**Strain along a shortest lattice vector under uniaxial stress needed for a chosen minimum direct gap in W3SeS5 (single layer)**

We look for the strain along a shortest lattice vector under uniaxial stress at which W3SeS5 (single layer) has a minimum direct gap of 2.24 eV, within 0.01 eV. The runs use HSE06@PBE in GPAW 26.7.0. The relaxed structures come from r2SCAN. We can only run the calculations at 0, +0.75, +1.5 and +2.25 %.

At 0 %, the first run gives 2.34 eV. After a first run at the end of the range that came out too high, only one direction is left. +0.75 % gives 2.29 eV.

A straight line through the last two points gives about +1.50 %. The nearest available setting is +1.5 %. It yields 2.24 eV. This lies within the tolerance of the target. The search took three runs.